## Screening sodium-doped crystals by change in volume per atom

Which of 9 sodium-doped crystals comes to a change in volume per atom of −0.284 %, give or take 0.060 %? To find out, r2SCAN calculations in the unnamed plane-wave code are run for one candidate at a time.

For each candidate the distance to the site's neighbours is already known from earlier calculations, and these values are collected in the following table.

| candidate | crystal structure | defect | mean distance to neighbours (Å) |
|---|---|---|---|
| SrO2 | Cmcm | Na-doped, cell of 48 atoms | 2.5497 |
| Li2ScInO4 | I-4m2 | Na-doped, cell of 32 atoms | 2.2424 |
| InSb | zinc blende | Na-doped, cell of 32 atoms | 2.9126 |
| Ir | fcc | Na-doped, cell of 27 atoms | 2.7287 |
| InAs | zinc blende | Na-doped, cell of 32 atoms | 2.7610 |
| InCdAgSe3 | Cm | Na-doped, cell of 36 atoms | 2.7658 |
| BaCuSi2P3 | P2_1/m | Na-doped, cell of 42 atoms | 3.3678 |
| CuAgHgGeTe4 | I-4 | Na-doped, cell of 40 atoms | 2.9972 |
| GeTe | R3m | Na-doped, cell of 32 atoms | 3.1186 |

For sodium-doped crystals, earlier calculations indicate that where the distance to the site's neighbours is larger, the change in volume per atom is mostly smaller. This trend steers the search.

The crystal Na-doped InCdAgSe3 comes first, and its change in volume per atom turns out to be 0.220 %. As the result is too high, the search moves to a larger distance to the site's neighbours and takes Na-doped InSb (2.9126 Å), which comes out at 0.329 %. For Na-doped InSb the result departed from the target against expectation, showing that the distance to the site's neighbours is only part of the picture. The search carries on from here. As the result is too high, the search moves to a larger distance to the site's neighbours and takes Na-doped GeTe (3.1186 Å), which comes out at −0.252 %. The result lies within the allowed deviation from the target, and this crystal ends the search.